We want the biaxial strain in the (0001) plane at which ZnSiN2 (P3m1) has a maximum zone-centre phonon frequency without LO shift of 1000 cm⁻¹, to within 1 cm⁻¹, and we find it with PBEsol calculations in GPAW. The possible settings are -0.75, 0, +0.75 and +1.5 %. Runs at other values are not an option.

A first calculation at +0.75 % yields 992 cm⁻¹. That lies below the target. To see which way to go, a second run is made at 0 %, and it gives 1001 cm⁻¹. This meets the target of 1000 cm⁻¹ within the tolerance, so no further runs are needed. In all, the search took two runs. If we interpolate between the runs, exactly 1000 cm⁻¹ falls at about +0.083 %.